Task: find which of 10 crystals of space group Pmmm has a density of 8.0 g/cm³, within 0.2 g/cm³. The density is calculated for one candidate at a time, with PBEsol in GPAW 26.7.0.

Candidates and their known mean atomic mass:

| candidate | mean atomic mass (u) |
|---|---|
| AlCo2Pt | 85 |
| Hf2SiGe | 114 |
| Hf2NbWGe8 | 101 |
| AlNiCuMo | 61 |
| Mn2Zn4FePt | 78 |
| SiGe2SnO8 | 35 |
| HfSi3O8 | 33 |
| Ti3NbSi4 | 44 |
| HfNbSi2 | 82 |
| HfVSi2 | 71 |

The choice follows a trend seen in earlier results. For crystals of space group Pmmm, those with a higher mean atomic mass mostly have a higher density.

Run 1 is HfNbSi2. The density comes out at 8.4 g/cm³. Too high. We choose Mn2Zn4FePt, with a lower mean atomic mass of 78 u. It gives 9.9 g/cm³. Mn2Zn4FePt went the wrong way. So the mean atomic mass is not all that counts. We go on. We are above the target and therefore move to a lower mean atomic mass. For AlNiCuMo, at 61 u, we find 7.9 g/cm³. At 7.9 g/cm³, AlNiCuMo is close enough to 8.0 g/cm³. The search ends after three runs.